Which of 12 crystals that contain bismuth has a shear modulus of 18.6 GPa, within 2.0 GPa? Candidates are calculated one by one with PBEsol in the unnamed code. Earlier calculations supply formation energy for all candidates, listed below.

```
candidate           formation energy (eV/atom)
LaSc2BiO6 (R3)                         −3.0011
In2CuBiSe2 (I-4m2)                     −0.1773
YBiSeO2 (Cmcm)                         −2.0701
Ba2Ag2BiAs (P-3m1)                     −0.7109
AgBiPCl (Pmn2_1)                       −0.2242
Li4TaV2BiO12 (R3)                      −2.1444
YBi (rock salt)                        −0.9652
InAu3BiSb (P2_1/m)                     −0.0658
Bi3Sb (Pm)                              0.0080
Pt2Bi3Sb (R-3)                         −0.2920
Lu2BiN (P4/nmm)                        −1.3010
Li2In4Bi2Se3S (C2)                     −0.4899
```

For crystals that contain bismuth, a higher formation energy has mostly gone with a lower shear modulus in earlier results. That trend steers the selection. Starting with Lu2BiN, the shear modulus comes out as 25.0 GPa. This is too high, so a crystal with a higher formation energy comes next: YBi, whose formation energy is −0.9652 eV/atom. It gives 32.5 GPa. YBi moves away from the target despite its formation energy. The rule of thumb is only rough. Result too high. Next candidate In2CuBiSe2, formation energy −0.1773 eV/atom, higher than before. Result 14.7 GPa. The last two points, joined by a straight line, reach the target at formation energy ≈ −0.3499 eV/atom. Next Pt2Bi3Sb (−0.2920 eV/atom): 36.1 GPa. Result too high. Next candidate AgBiPCl, formation energy −0.2242 eV/atom, higher than before. Result 18.4 GPa. Match found after five runs: this is the crystal that was sought.